The goal is to find, among 11 films with (100) faces, one with an electron affinity of 4.5 eV to within 0.1 eV. We compute the electron affinity candidate by candidate, using PBEsol in VASP.

So we start from what earlier calculations give for the band gap of each candidate:

```
candidate	crystal structure	film	band gap (eV)
Ag5Br2Cl3(100)	Immm	5.9 Å	0.537
ZrSe2(100)	Pca2_1	10.0 Å	0.801
ZnSiO3(100)	C2/m	17.6 Å	1.474
Mg4CdS5(100)	I-4m2	6.0 Å	2.591
AlGa2As2P(100)	I-4m2	4.0 Å	1.619
In5SbP4(100)	I-4m2	4.3 Å	1.056
Cd2Pb3Te5(100)	C2/m	19.2 Å	0.423
AlGa4As3P2(100)	I-4m2	5.9 Å	0.165
KLaTi2O6(100)	I-42m	8.2 Å	2.312
MgCd2Se3(100)	I-4m2	4.3 Å	2.151
GaIn2As2N(100)	Imm2	7.7 Å	0.789
```

So for films with (100) faces, earlier results say the band gap and the electron affinity mostly move in opposite directions. A larger band gap tends to mean a smaller electron affinity, and we pick on that basis.

Our first calculation is for ZrSe2(100), which comes to 3.3 eV. Below the target. Next is AlGa4As3P2(100), whose band gap is smaller at 0.165 eV, giving 5.0 eV. Drawing a straight line through these two points, the target falls near a band gap of 0.352 eV. Closest among the remaining crystals is Cd2Pb3Te5(100) (0.423 eV), which gives 4.5 eV. Here we have it: this crystal is the one we wanted.